Calculations with PBE in VASP were run for NiWO4 (P2/c) to find the biaxial strain in the (001) plane giving a band gap of 0.624 eV, within 0.010 eV. Calculations were possible only at -1.5, -0.75, 0, +0.75 and +1.5 %, so the search was restricted to these settings.

The search began with a run at +1.5 % and a result of 0.717 eV. The first result, obtained at the end of the available range, was too high. Only one direction was left to search, and +0.75 % was tried next. It gave 0.673 eV.

The last two runs, joined by a straight line, pointed to about -0.09 %. The next run was therefore made at 0 %, the nearest available setting, and gave 0.629 eV. The value fell within the tolerance around the target of 0.624 eV, which ended the search.